This search looks for a crystal with a Young's modulus of 218.9 GPa, within 7.0 GPa, among 9 crystals of space group P4_2/mmc. The Young's modulus is calculated with MACE-MPA-0 in MACE, one candidate at a time. The following table lists the volume per atom of each candidate. These values come from earlier calculations.

```
candidate   volume per atom (Å³)
CuSe                        21.2
Ni2AuSn                     14.9
BaSrHfPbO6                  15.3
VMn2Al                      12.4
KSrZrNbO6                   14.1
MnPtGe                      18.1
BaSrHfTiO6                  13.6
BaSrHfSnO6                  14.4
CuO                         11.2
```

Earlier results cover crystals of space group P4_2/mmc. They show that a larger volume per atom mostly comes with a lower Young's modulus. The workflow uses this to pick candidates.

The search starts with VMn2Al. The result is 264.1 GPa. The value exceeds the target. A crystal with a larger volume per atom is chosen next: KSrZrNbO6, at 14.1 Å³. It gives 223.3 GPa. This is the crystal the search was looking for. It was found after two runs.